# Picking a crystal by its band gap from crystals of space group P2_1/m

Using rev-vdW-DF2 in VASP, I calculate the band gap of 12 crystals of space group P2_1/m one by one until one comes to 1.01 eV, within 0.04 eV.

From earlier calculations I already know the mean nearest-neighbour distance of every candidate:

```
candidate  mean nearest-neighbour distance (Å)
MoSnO5                                  1.8786
HfTeS                                   2.6465
GeSnS2                                  2.5200
GeSnTe2                                 2.9740
Mo2SeS3                                 2.4293
TiTeSe                                  2.6207
TiSe3                                   2.4997
ReWTe4                                  2.7206
HfTiTeSe3                               2.6486
TiS3                                    2.2571
PtSnSe2S2                               2.4892
TiTe3                                   2.8289
```

For crystals of space group P2_1/m, a larger mean nearest-neighbour distance has mostly gone with a smaller band gap in earlier results, and this guides my choice.

The first candidate is HfTiTeSe3, and its band gap comes out as 0.00 eV. The result is below the target. I therefore choose TiS3, with a smaller mean nearest-neighbour distance of 2.2571 Å, and get 0.26 eV. I need a higher value, so I go to a crystal with a smaller mean nearest-neighbour distance. For MoSnO5, with 1.8786 Å, I get 2.33 eV. After three runs, I have not found the crystal I am looking for. The results so far and the rule that guided the search put its mean nearest-neighbour distance between 1.8786 Å and 2.2571 Å, but none of the candidates I have not yet tried falls in that range. The closest result was for TiS3, at 0.26 eV.